Which of 12 crystals that contain gallium has a band gap of 4.40 eV, within 0.10 eV? The band gap is calculated with rSCAN in GPAW 26.7.0, one candidate at a time.

Known mean nearest-neighbour distance of the candidates, from earlier calculations, is listed below.

```json
[
  {"candidate": "ScAl2GaO6", "structure": "Cm", "mean nearest-neighbour distance (Å)": 1.8163},
  {"candidate": "GaP", "structure": "zinc blende", "mean nearest-neighbour distance (Å)": 2.3718},
  {"candidate": "GaN", "structure": "zinc blende", "mean nearest-neighbour distance (Å)": 1.9654},
  {"candidate": "Ga2AsP", "structure": "Cm", "mean nearest-neighbour distance (Å)": 2.3940},
  {"candidate": "LuGa3", "structure": "Cu3Au type", "mean nearest-neighbour distance (Å)": 2.9419},
  {"candidate": "GaGe", "structure": "zinc blende", "mean nearest-neighbour distance (Å)": 2.4795},
  {"candidate": "GaSbAs2", "structure": "R3m", "mean nearest-neighbour distance (Å)": 2.5398},
  {"candidate": "Nb6AlGa", "structure": "Pm-3", "mean nearest-neighbour distance (Å)": 2.6233},
  {"candidate": "Ga2Pt", "structure": "antifluorite", "mean nearest-neighbour distance (Å)": 2.5674},
  {"candidate": "ScAl2GaN4", "structure": "P3m1", "mean nearest-neighbour distance (Å)": 1.9242},
  {"candidate": "AlGa2SbAs2", "structure": "I-4m2", "mean nearest-neighbour distance (Å)": 2.5043},
  {"candidate": "Ga3AlN4", "structure": "P-43m", "mean nearest-neighbour distance (Å)": 1.9197}
]
```

Earlier results show a pattern for crystals that contain gallium. Those with a larger mean nearest-neighbour distance mostly have a smaller band gap, which guides the next pick.

Ga2Pt is run first and yields 0.00 eV.

To bring the value up, Ga3AlN4 follows, whose mean nearest-neighbour distance of 1.9197 Å is smaller. Result: 2.82 eV.

Too low, so next is ScAl2GaO6, with its smaller mean nearest-neighbour distance (1.8163 Å). It comes out at 4.47 eV.

This is the crystal the search was for, and no further candidate is checked.